The question here: at what pressure does the change in volume per atom of Si7Ge2Sn7 (P3m1) reach -3.0 %, within 0.2 %? We answer it with r2SCAN calculations in VASP. Only the settings 1, 2, 3 and 4 GPa can actually be computed here.

The first run, at 1 GPa, gives -1.6 %. We started at the edge of the range and landed too high. From here the search can only go one way, so we try 2 GPa. This gives -3.0 %. This lands close enough to -3.0 %, and we stop.